### Search over biaxial strain in the (0001) plane for a chosen minimum direct gap of K2TaNbO6 (R3m)

For K2TaNbO6 (R3m), the biaxial strain in the (0001) plane is varied until the minimum direct gap reaches 2.60 eV within 0.02 eV. Each run is a PBE calculation in GPAW. No values are stored for settings other than 0, +1.5, +3 and +4.5 %.

First, at 0 %: 2.31 eV. A first run at the edge of the range gave a value that was too low. Because settings remain on one side only, +1.5 % is tried next. It gives 2.44 eV. Following a straight line through the last two points, the target should be reached near +3.3 %. At +3 %, the closest available setting, the result is 2.59 eV. This is within the tolerance, so the search ends here.